Finding the right strain along [010] under uniaxial stress for a target effective electron mass of Hg6Si2O7 (C2/m)

The question here: at what strain along [010] under uniaxial stress does the effective electron mass of Hg6Si2O7 (C2/m) reach 0.59 mₑ, within 0.01 mₑ? We answer it with PBE calculations in SIESTA 5.4.2. The crystal structures had been relaxed beforehand, using PBEsol. Only the settings -1, -0.5, 0 and +0.5 % can actually be computed here.

Starting at 0 %, we obtain 0.47 mₑ. Too low so far. A second run at +0.5 %, to learn the direction, gives 0.46 mₑ. That step went the wrong way, so we try −0.5 %, on the other side. It gives 0.48 mₑ. The direction was right, but we are not there yet. At −1 %, further on, we get 0.60 mₑ. With 0.60 mₑ at −1 %, we have reached the target of 0.59 mₑ after four runs. For exactly 0.59 mₑ, interpolation between the runs gives about −0.958 %.